The task is to tune the strain along [110] under uniaxial stress for Fe5Co3NiPt (P4mm) until its mean nearest-neighbour distance is 2.434 Å, give or take 0.001 Å. Each run is a PBEsol calculation in VASP. Only -1.5, -1, -0.5 and 0 % can be used as settings.

Starting at 0 % gives 2.442 Å.

We try -0.5 % next, because the value is too high and stretching a crystal usually moves its atoms apart. The run gives 2.438 Å.

A straight line through the last two runs reaches the target at about -1.00 %. The nearest available setting is -1 %. It gives 2.434 Å.

The result lies within the tolerance, so the search is over.

The table lists all runs described above, in the order they were made.

| strain (%) | mean nearest-neighbour distance (Å) |
|---|---|
| 0 | 2.442 |
| -0.5 | 2.438 |
| -1 | 2.434 |